The question here is at which biaxial strain in the (001) plane the band gap of Cs2TlBiBr6 (Fm-3m) reaches 1.78 eV, within 0.01 eV. We answer it with PBE calculations in GPAW 26.7.0. The available settings are limited to -0.75, 0, +0.75 and +1.5 %.

Starting at 0 %, the result is 1.69 eV. Too low so far. To see which way the value moves, we make a second run at +0.75 %, which gives 1.74 eV. From a straight line through the previous two runs, the estimate is about +1.35 %. The next run is at +1.5 %, as near to it as we can get, giving 1.78 eV. That is within the tolerance, so the search ends here.